At which strain along [11-20] under uniaxial stress does the minimum direct gap of WMoS4 (P-6m2) come to 1.47 eV? The tolerance is 0.01 eV. Runs are done with PBE in PySCF 2.15.1. Before these calculations, the geometries were relaxed with rev-vdW-DF2. The available settings are 0, +1, +2 and +3 %. No others can be run.

The first run is at 0 %. It gives 1.50 eV. An extreme setting was used for the first run. The value it gave was too high. The search can only move one way from there. +2 % came next. It gave 1.42 eV. A straight line through the last two runs reaches the target at about +0.8 %. The nearest available setting is +1 %. It gives 1.46 eV. This lies within the tolerance. The search ends.

The table below gives every run described above, in order.

| strain (%) | minimum direct gap (eV) |
|---|---|
| 0 | 1.50 |
| 2 | 1.42 |
| 1 | 1.46 |